The question is which share of Hg replaced by Pb gives HgS (zinc blende) a volume per atom of 32.710 Å³, allowing 0.500 Å³. It is settled by AM05 calculations in SIESTA 5.4.2. Runs exist for 0, 25, 50, 75 and 100 % only.

The search begins at 25 %, with a result of 27.464 Å³. Since one run cannot show the direction, a second is made at 75 % after this low value. It returns 33.010 Å³. With that, the result lies within the tolerance, and the search stops after two runs.